### Which of the crystals that contain tin has the wanted Young's modulus

Which of 12 crystals that contain tin has a Young's modulus of 36.6 GPa, within 6.0 GPa? The Young's modulus is calculated for one candidate at a time, with PET-OMat-S in UPET 0.3.1.

Earlier calculations report the volume per atom for all candidates. The values are collected in the following table.

| candidate | structure | volume per atom (Å³) |
|---|---|---|
| Si2GeSnC2 | Imm2 | 15.4 |
| Si4GeSn | Imm2 | 23.2 |
| ZnCuAgSnSe4 | P1 | 25.5 |
| Si7GeSnC3 | Cm | 15.5 |
| Ni2CuAg3Sn2 | Pm | 16.2 |
| CaY2SnS6 | P-6m2 | 26.0 |
| InAgSn | P3m1 | 24.1 |
| Ni3Sn2Sb2 | C2/m | 18.5 |
| Hf6SiSnB | P-6 | 19.1 |
| CaSn3 | Cu3Au type | 27.2 |
| ScRe5Sn2C2 | I4/mmm | 14.8 |
| Cu3Pd3Sn2 | R3m | 15.6 |

We choose candidates using a trend in earlier results for crystals that contain tin. In these, the Young's modulus is mostly lower when the volume per atom is larger.

The search begins with Si7GeSnC3. Its Young's modulus is 146.6 GPa. Since the value is too high, we move to a larger volume per atom. The candidate is InAgSn (24.1 Å³), which gives 39.1 GPa. This is the crystal we were looking for. No more candidates are needed.